# Matching a target change in volume per atom within a set of palladium-doped crystals

The aim of this numerical experiment is to find, among 11 palladium-doped crystals, one whose change in volume per atom is 0.987 % within 0.100 %. The change in volume per atom is calculated with PBE in Quantum ESPRESSO 7.5, one candidate at a time. Values of the distance to the site's neighbours from earlier calculations are available for all candidates and are listed below.

\begin{tabular}{lrrr}
\hline
candidate & crystal structure & defect & mean distance to neighbours (Å) \\
\hline
InAu & P4/mmm & Pd-doped, cell of 32 atoms & 2.98 \\
RbKPt4Se6 & R3m & Pd-doped, cell of 24 atoms & 2.56 \\
Ti3Ir & Pm-3n & Pd-doped, cell of 32 atoms & 2.84 \\
FeRu2Si & Heusler & Pd-doped, cell of 32 atoms & 2.61 \\
Pt & fcc & Pd-doped, cell of 27 atoms & 2.80 \\
NiRuSi4 & P4/mmm & Pd-doped, cell of 24 atoms & 2.50 \\
Ni7Pt & Fm-3m & Pd-doped, cell of 32 atoms & 2.60 \\
Ni & fcc & Pd-doped, cell of 27 atoms & 2.54 \\
NiSi2 & fluorite & Pd-doped, cell of 24 atoms & 2.46 \\
Li2AuGe & F-43m & Pd-doped, cell of 32 atoms & 2.64 \\
MgAu & CsCl type & Pd-doped, cell of 32 atoms & 2.83 \\
\hline
\end{tabular}

Since earlier results for palladium-doped crystals show a smaller change in volume per atom mostly accompanying a larger distance to the site's neighbours, this relation serves as a guide in the search. The first candidate is Pd-doped InAu, for which the change in volume per atom comes out as -0.774 %. To raise the value toward the target, a crystal with a smaller distance to the site's neighbours is chosen next: Pd-doped Pt, at 2.80 Å, which gives -0.098 %. From the last two results on a straight line, the target lies at about 2.51 Å in distance to the site's neighbours. The run on Pd-doped NiRuSi4 (2.50 Å) gives 1.002 %. This lies within the tolerance around the target of 0.987 %, so this crystal is the one sought, found after three runs.